Which of 11 crystals of four elements has a volume per atom of 10.4 Å³, within 0.5 Å³? The volume per atom is calculated with LDA in GPAW 26.7.0, one candidate at a time. The mean atomic mass of each candidate is already known and is listed in the table below.

```
candidate     structure  mean atomic mass (u)
HfSiGe2O8          Cmm2                  40.0
SrLi2GeS4         I-42m                  37.8
SrCaCd4P4          C2/m                  70.1
WMoSi2Ge2          Amm2                  80.2
Sr2SiGeO6        P4/mmm                  37.2
Ni2Pd2Si3Ge          Pm                  60.9
Zn4TeSeS2          P3m1                  66.5
ScSbTeSe2           R3m                  90.5
ZnSiAsP      I2_12_12_1                  49.8
HfAl2CdO6         P-3m1                  44.1
AlAgSeS             R3m                  61.5
```

Within crystals of four elements, the volume per atom has mostly been larger where the mean atomic mass is higher, according to earlier results. This rule, limited to crystals of four elements, steers the choice of candidates.

1. The first calculation, for WMoSi2Ge2, gives a volume per atom of 13.8 Å³.
2. The value is too high. A lower mean atomic mass should help, so Zn4TeSeS2 (66.5 u) is next. Its result is 21.2 Å³.
3. The rule of thumb fails for Zn4TeSeS2, whose result lies further from the target. Something besides the mean atomic mass plays a part, and the search continues. Since the result lies above the target, we turn to a crystal with a lower mean atomic mass. This is Sr2SiGeO6, at 37.2 u, and it gives 10.2 Å³.

That is within the tolerance of the target, and this crystal is the one we wanted.